**Crystals that contain sodium: picking one by its formation energy**

We search 14 crystals that contain sodium for a formation energy of -2.7261 eV/atom, within 0.1000 eV/atom, calculating one candidate at a time with PBEsol in GPAW 26.7.0. The table below collects the mean nearest-neighbour distance of each candidate, as earlier calculations give it.

| candidate | structure | mean nearest-neighbour distance (Å) |
|---|---|---|
| Na6ZnSb2 | C2/m | 2.9963 |
| Na6SeC | Pmmm | 2.6018 |
| Na5LiS6 | Amm2 | 2.4805 |
| NaTlO2 | R-3m | 2.3391 |
| NaCd | Pmmn | 3.1285 |
| NaNiF3 | cubic perovskite | 2.1189 |
| Na2SrSiS4 | P-42c | 2.4373 |
| NaInSe2 | I4/mcm | 2.7738 |
| NaLaZr2O6 | I-42m | 2.1704 |
| NaCu3Ag2Cl6 | P31m | 2.3552 |
| Na6HS2Cl | C2 | 2.4699 |
| NaF | rock salt | 2.3162 |
| KNaY4Cu2S8 | Amm2 | 2.5449 |
| NaSn2BiO6 | Cmm2 | 2.0857 |

Among crystals that contain sodium, a larger mean nearest-neighbour distance mostly goes with a higher formation energy, judging by earlier results. That guides our choice here. Our first calculation, for NaInSe2, gives a formation energy of -0.7809 eV/atom. That is too high, so we pick a crystal with a smaller mean nearest-neighbour distance: NaLaZr2O6, at 2.1704 Å, which gives -3.2397 eV/atom. Fitting a straight line to the last two results, we land at a mean nearest-neighbour distance of roughly 2.2964 Å. Among those left, NaF is closest with 2.3162 Å, and it gives -2.6975 eV/atom. This crystal fits -2.7261 eV/atom, and the search ends here after three runs.